### Finding a crystal with a given transverse speed of sound among crystals that contain nickel

Using EAM in LAMMPS, I calculate the transverse speed of sound of 16 crystals that contain nickel one at a time until one reaches 2.540 km/s within 0.040 km/s.

The mean nearest-neighbour distance of each candidate is known from earlier calculations and is listed below.

\begin{tabular}{lrr}
\hline
candidate & structure & mean nearest-neighbour distance (Å) \\
\hline
Al6NiCuPt2 & P3m1 & 2.545 \\
FeCoNi4Pt6 & I4/mmm & 2.593 \\
Co3Ni3Pd4 & Cm & 2.538 \\
Fe8Ni3Pt & P-3m1 & 2.525 \\
Co2NiAg & I4/mmm & 2.627 \\
Co6NiPt & P4/mmm & 2.505 \\
NiPt2W & P4/mmm & 2.678 \\
Co3NiCu4 & C2 & 2.504 \\
Co2NiCu4Pt & P4mm & 2.519 \\
Fe3CoNi6Pt2 & Pm & 2.492 \\
Co10NiAg & P3m1 & 2.500 \\
CoNi2Pd & I-4m2 & 2.577 \\
NiCu & P4/mmm & 2.515 \\
CoNiCuPd & Pmm2 & 2.542 \\
Co4NiCu5 & Cm & 2.507 \\
FeCoNi & Pmc2\_1 & 2.502 \\
\hline
\end{tabular}

The choice follows what earlier results show for crystals that contain nickel, namely that the transverse speed of sound tends to fall as the mean nearest-neighbour distance rises. The first candidate is CoNiCuPd, with a transverse speed of sound of 2.214 km/s. Too low, so I move to a smaller mean nearest-neighbour distance and pick Co10NiAg (2.500 Å). The result is 2.550 km/s. With this crystal the search is complete after two runs.